This section searches 11 crystals that contain aluminium for one whose band gap is 0.52 eV, within 0.10 eV. Each candidate is calculated separately with PBEsol in Quantum ESPRESSO 7.5. Earlier calculations give the following values of formation energy for the candidates.

| candidate | formation energy (eV/atom) |
|---|---|
| Al2GaInP4 (I-42m) | −0.44 |
| Al2Cu (CdI2 type) | −0.10 |
| Al4CuRu (P2_1/m) | −0.24 |
| AlGa7C2O8 (P1) | −1.49 |
| AlGaSbN (Pmm2) | −0.18 |
| Al3Ga2P4N (Imm2) | −0.50 |
| TiAl (WC type) | −0.26 |
| AlGaB4N6 (Pm) | −0.91 |
| ZnAlAsSe (R3m) | −0.55 |
| YAlN2 (C2) | −1.40 |
| Al2Ga4SbP5 (Cm) | −0.37 |

Among crystals that contain aluminium, earlier calculations indicate that those with a higher formation energy generally have a smaller band gap, and the selection was made on this basis. The first candidate is TiAl, with a calculated band gap of 0.00 eV. To raise the result, a candidate with a lower formation energy is selected: Al2GaInP4 (−0.44 eV/atom), giving 1.53 eV. From the last two results, a linear estimate gives a formation energy of roughly −0.32 eV/atom. The nearest remaining candidate, Al2Ga4SbP5, has −0.37 eV/atom and gives 0.58 eV. As the result lies within the tolerance, the search ended with this crystal.